Runs with PBE in GPAW are used to pin down the share of Al replaced by Ga at which the Poisson's ratio of AlAs (zinc blende) equals 0.241, to within 0.001. Runs can only be done at 0, 25, 50, 75 and 100 %. Nothing in between is available.

A first calculation at 50 % comes out at 0.247. As the value is too high and a single run gives no direction, the next run is at 100 %. It comes out at 0.241. Inside the tolerance, so no further runs are needed. Two runs in all.